## Screening of crystals that contain sulfur for a given density

This section searches 15 crystals that contain sulfur for a density of 5.7 g/cm³ ± 0.1 g/cm³. Calculations use MACE-MPA-0 in MACE 0.3.16, one candidate at a time. Mean atomic mass is already known for each candidate:

| candidate | mean atomic mass (u) |
|---|---|
| Mg4Ta2S9 (P-3c1) | 49.84 |
| La2AlGaS6 (C2/m) | 56.69 |
| Nb2S5 (I4/mmm) | 49.44 |
| CaMgS2 (R-3m) | 32.13 |
| MgZn3Se2S2 (P3m1) | 55.31 |
| LaCu3S3 (R-3) | 60.82 |
| BaZr2PbS6 (P4/mmm) | 71.93 |
| LaGd3S6 (P3m1) | 80.30 |
| Sn4S7O (R3m) | 59.60 |
| Zn5TeSeS3 (Imm2) | 62.97 |
| LiBS2 (R3m) | 20.47 |
| Sr3Zr2Te3S4 (I4mm) | 79.70 |
| Sn2TeS (R-3m) | 99.27 |
| Ga4TeSeS2 (Ama2) | 68.70 |
| Cd3Se2S (Cmc2_1) | 87.87 |

For crystals that contain sulfur, earlier results indicate that the density is mostly higher where the mean atomic mass is higher. Candidates are selected accordingly.

For Zn5TeSeS3, the first candidate, the calculation gives 4.6 g/cm³. Below target. A candidate with a higher mean atomic mass is taken: LaGd3S6, mean atomic mass = 80.30 u, giving 5.3 g/cm³. A straight line through the last two results puts the target at a mean atomic mass of about 90.20 u. Of the candidates left, Cd3Se2S comes nearest, at 87.87 u, and it gives 5.1 g/cm³. Cd3Se2S does not follow the rule of thumb: its result lies further from the target. Mean atomic mass alone does not determine the outcome. Since the value is below the target, Sn2TeS is chosen for its higher mean atomic mass (99.27 u). Result: 5.7 g/cm³. This crystal fits the search, which ends after four runs.